Target volume per atom of LiNbO3 (P2_1/c) and the corresponding strain along [100] under uniaxial stress

The question is at which strain along [100] under uniaxial stress the volume per atom of LiNbO3 (P2_1/c) comes to 11.935 Å³, within 0.007 Å³. It was answered by calculations with PET-OMAD-S using UPET 0.3.1. Results can be obtained at -2.25, -1.5, -0.75 and 0 %, and at no other settings.

The calculation at 0 %, the first of the series, gave 11.982 Å³.

The result up to this point was too high. This, together with the fact that stretching a crystal usually gives it more volume, led to -1.5 % being calculated next, and 11.894 Å³ was obtained.

According to a straight line through the two latest results, the target lies at about -0.80 %. At -0.75 %, the nearest possible setting, 11.931 Å³ was obtained.

With this, the target was reached to within the tolerance after three runs in total.